Search among crystals that contain phosphorus for a given effective hole mass

Sought: which of 8 crystals that contain phosphorus has an effective hole mass of 0.30 mₑ, within 0.01 mₑ. The effective hole mass is calculated with vdW-DF-cx in SIESTA 5.4.2, one candidate at a time. A separate PBEsol relaxation preceded these calculations.

Known minimum direct gap of the candidates, from previous calculations:

| candidate | minimum direct gap (eV) |
|---|---|
| CaPCN (R3m) | 1.7 |
| Al2AsP (Pmn2_1) | 1.6 |
| AlIn4P5 (R3m) | 1.1 |
| Al2AsP (R3m) | 2.2 |
| AlIn4As3P2 (I-4m2) | 0.5 |
| BaLi4P2 (I4_1/amd) | 1.3 |
| AlGa2In3P6 (P31m) | 1.1 |
| BPC2 (P222_1) | 0.7 |

The choice was guided by earlier results for crystals that contain phosphorus: where the minimum direct gap is larger, the effective hole mass is mostly larger as well.

For BaLi4P2, taken first, the effective hole mass is 2.98 mₑ.

Too high. Next comes AlIn4As3P2, whose minimum direct gap is smaller (0.5 eV). Result: 0.10 mₑ.

A linear estimate from the last two results places the target near a minimum direct gap of 0.6 eV. The closest remaining candidate, BPC2 at 0.7 eV, gives 0.30 mₑ.

The crystal sought has been found.